The shear strain between [001] and [010] required for a chosen minimum direct gap in KLaTi2O6 (Pmm2)

At which shear strain between [001] and [010] does the minimum direct gap of KLaTi2O6 (Pmm2) come to 2.025 eV, to within 0.005 eV? We answer this question with PBEsol calculations in Quantum ESPRESSO 7.5. Only the settings 0, +1.8, +3.6 and +5.4 % may be used for runs. Intermediate values are not accessible.

At +3.6 %, the initial run gives 1.987 eV.

This is too low. With a single run the direction is not yet known, so a second run is made at +1.8 %. It gives 2.027 eV.

This agrees with the target within the tolerance, and the search concludes.

By interpolation between the runs, a value of precisely 2.025 eV would be expected at about +1.89 %.